Using LDA in PySCF, we calculate the minimum direct gap of 10 crystals of four elements one by one until a value of 2.559 eV, within 0.100 eV, turns up. The crystal structures had been relaxed with PBEsol before these calculations. Here are the candidates with their known mean atomic masses:

| candidate | structure | mean atomic mass (u) |
|---|---|---|
| YAl2GaN4 | P-42m | 33.6 |
| AlIn4As3P2 | I-4m2 | 77.3 |
| BaZrCl2O2 | P4mm | 55.2 |
| Pb3TeSeS | I4mm | 143.4 |
| Ba2AlSbO6 | Fm-3m | 51.9 |
| K4TaAlCl12 | R-3m | 43.9 |
| Ba2TiSnO6 | P4/mmm | 53.7 |
| Li2SiPbO4 | P3_121 | 39.1 |
| Ba2ZnWO6 | Fm-3m | 62.0 |
| Al2InAs2P | I-4m2 | 58.3 |

Among crystals of four elements, a higher mean atomic mass has mostly gone with a smaller minimum direct gap in earlier results, and this guides which candidate we try.

First up is Ba2AlSbO6, which gives 1.231 eV. Because the result is too low, YAl2GaN4 is calculated next. Its mean atomic mass of 33.6 u is lower, and it yields 2.597 eV. That matches the target within the tolerance. This crystal is the one we were looking for.